### Crystals of space group Imm2: selection by maximum zone-centre phonon frequency without LO shift

Which of 14 crystals of space group Imm2 has a maximum zone-centre phonon frequency without LO shift of 542 cm⁻¹ within 20 cm⁻¹? Candidates calculated in turn with PBE using VASP 6.6.1.

Candidates with their bulk modulus, as calculated before:

```
candidate   bulk modulus (GPa)
Nb2CS                      223
AlGaInP3                    72
TaNbN2                     325
Si2SnC3                    179
Zn3Te2Se                    47
Al5As4P                     70
AlGa2Sb2As                  50
AlGa2AsP2                   73
Al2GaSb2As                  52
Al3SbAsP                    64
AlGa2Sb3                    46
Ga5Sb4As                    47
Mg3Se2S                     49
TiMoN2                     314
```

For crystals of space group Imm2, earlier results give a trend: where the bulk modulus is higher, the maximum zone-centre phonon frequency without LO shift is mostly higher. The choice of candidates follows this.

First candidate: Zn3Te2Se. Maximum zone-centre phonon frequency without LO shift: 198 cm⁻¹. Below target, so higher bulk modulus next: Nb2CS, bulk modulus 223 GPa, gives 535 cm⁻¹. That meets the target of 542 cm⁻¹, so this crystal is the one looked for. Stopped after two runs.